This entry determines, by PBEsol calculations in VASP, the pressure at which HfTiO4 (R-3m) attains a band gap of 1.601 eV within 0.005 eV. Calculations can be done at 0, 5, 10, 15 and 20 GPa and at no other settings.

I start at 10 GPa and obtain 1.555 eV. That is too low, and one run does not show which way to go, so I make a second run at 15 GPa. It gives 1.580 eV.

A linear estimate from the last two runs puts the target near 19.2 GPa. I run at 20 GPa, the closest available setting, and get 1.603 eV. This meets the target of 1.601 eV within the tolerance, so no further run is needed.